To find which of 9 crystals of three elements has an effective hole mass of 1.507 mₑ within 0.050 mₑ, candidates are calculated singly with MS2 in VASP 6.6.1. Before these calculations, all structures had been relaxed with r2SCAN.

Below is the band gap of each candidate, taken from earlier calculations.

| candidate | structure | band gap (eV) |
|---|---|---|
| BiSbO3 | R-3 | 2.2 |
| In2BiSe4 | P4/nnc | 1.8 |
| Ge3Sn3N8 | R-3m | 0.7 |
| Zn3Te2Se | Imm2 | 1.3 |
| Zn5HgTe6 | Cm | 1.0 |
| Ga2BiSe4 | P4/nnc | 2.3 |
| ZrSiO4 | P2_12_12 | 3.4 |
| Si3Ge3N8 | P31c | 3.9 |
| Al2BiSe4 | P4/nnc | 2.5 |

Among crystals of three elements, a larger band gap has mostly gone with a larger effective hole mass in earlier results. The search uses this to pick the next candidate.

The search starts with Ga2BiSe4, which gives 0.870 mₑ. The target lies above this value, so ZrSiO4, at a larger band gap of 3.4 eV, is calculated next: 1.529 mₑ. The crystal matches the target of 1.507 mₑ. The search ends after two runs.